Task: find the biaxial strain in the (001) plane at which the density of Ti3TaSi4 (Pmmm) reaches 6.286 g/cm³, within 0.008 g/cm³. Calculations use PET-OMAD-S in UPET. The available settings are limited to -0.8, 0, +0.8 and +1.6 %, and no runs are possible in between.

Starting at 0 %, the result is 6.229 g/cm³.

Status: the value is too low. It is known that stretching a crystal usually lowers its density. Setting -0.8 % lies on the side this indicates, and its result is 6.287 g/cm³.

That meets the target of 6.286 g/cm³ within the set tolerance, so no further runs are needed.

An interpolation between the runs places exactly 6.286 g/cm³ at about -0.786 %.